This search goes through 13 crystals of three elements looking for a maximum zone-centre phonon frequency without LO shift of 127 cm⁻¹ within 20 cm⁻¹. The maximum zone-centre phonon frequency without LO shift of each candidate comes from a separate r2SCAN calculation in the unnamed plane-wave code. The table below lists the volume per atom of each candidate, taken from earlier calculations.

```
candidate	structure	volume per atom (Å³)
Ca2SnO4	Imma	14.629
Zn8Se3S5	P3m1	20.733
Cs2BrCl	R-3m	45.864
Ga2CdO4	I-4	14.300
HfTaN2	P-6m2	11.050
Ti3NbN4	P4/mmm	9.832
Al2In3As5	R3m	26.140
GaFe2Pt	F-43m	13.236
Si3GeO8	C2/m	8.153
HfTi2N3	I4/mmm	10.338
NiCuO2	R-3m	10.315
Ti3TaGe2	I4mm	16.139
CuPS	Pnma	17.300
```

Earlier results for crystals of three elements show that those with a larger volume per atom mostly have a lower maximum zone-centre phonon frequency without LO shift. This guides which candidate to try next.

First up is Si3GeO8. The calculation gives a maximum zone-centre phonon frequency without LO shift of 931 cm⁻¹. Too high, so we pick a candidate with a larger volume per atom. Cs2BrCl has 45.864 Å³ and gives 114 cm⁻¹. This crystal meets the target within the tolerance. The search took two runs in total.